### Search over biaxial strain in the (010) plane for a target volume per atom of Mg2Zn3O5 (Imm2)

This section finds the biaxial strain in the (010) plane giving Mg2Zn3O5 (Imm2) a volume per atom of 11.83 Å³, within 0.01 Å³, using PBEsol calculations in VASP 6.6.1. The data set contains runs at -1, -0.5, 0, +0.5 and +1 % and at no other settings.

A first calculation at +1 % gives 11.99 Å³.

The current value is too high. Since stretching a crystal usually gives it more volume, the next setting is +0.5 %, which gives 11.92 Å³.

The last two runs, joined by a straight line, give an estimate of -0.14 %. At 0 %, the nearest setting available, the result is 11.86 Å³.

Right direction, insufficient step. Next run at -0.5 %: 11.79 Å³.

No setting reaches the target. -0.5 % and 0 % are neighbouring settings whose results bracket 11.83 Å³, but neither lies within the tolerance. The closest is 0 %, with 11.86 Å³. Linear interpolation between the two results reaches 11.83 Å³ at about -0.21 %.